Search among crystals that contain indium for a crystal with a given longitudinal speed of sound

Among 11 crystals that contain indium, a crystal with a longitudinal speed of sound of 6.2 km/s, within 0.2 km/s, was sought. Candidates were calculated one after another using MACE-MPA-0+D3(BJ) in MACE. The table below gives the known mean atomic mass of each candidate.

| candidate | structure | mean atomic mass (u) |
|---|---|---|
| In4AsP3 | Amm2 | 78.39 |
| Sc2AlGaIn2N6 | Pm | 41.69 |
| Y2InN3 | C2/m | 55.78 |
| LiInBi4Sb4Te14 | P2/m | 134.63 |
| Ga3InSb4 | P-43m | 101.38 |
| Sc2Al2InN5 | R3m | 32.87 |
| AlIn2Cu3O6 | C2/m | 45.27 |
| GaIn5N6 | P3m1 | 60.66 |
| AlGa2InO6 | Cm | 37.72 |
| Y2Sc4InN7 | I4mm | 40.75 |
| AlGa2InO6 | R3 | 37.72 |

In earlier results for crystals that contain indium, a lower longitudinal speed of sound was mostly found where the mean atomic mass was higher. This trend guided the search.

The search began with LiInBi4Sb4Te14, whose longitudinal speed of sound came out as 3.0 km/s. Being too low, the value called for a crystal with a lower mean atomic mass. In4AsP3, at 78.39 u, was chosen and gave 4.6 km/s. To bring the value up toward the target, AlIn2Cu3O6 was taken next for its lower mean atomic mass of 45.27 u. The result was 5.7 km/s. The value was too low. The search moved to a lower mean atomic mass with AlGa2InO6 (Cm) (37.72 u), which gave 6.1 km/s. This crystal met the tolerance, and the search ended with it. In total, four runs were made.